For Ga3AlN4 (P3m1), a minimum direct gap of 2.73 eV is wanted, with a tolerance of 0.01 eV. The strain along [0001] under uniaxial stress is changed from run to run, and the minimum direct gap is calculated each time with r2SCAN in GPAW. Before these calculations, the crystal structures had been relaxed with PBE. It should be kept in mind that runs are possible at -1, 0, +1 and +2 % and at no other settings.

At +1 %, the first run gives 2.63 eV. Since the value is too low and the right direction is not yet known, a second run is made at 0 %. This gives 2.73 eV. This is within the tolerance, so the search is complete.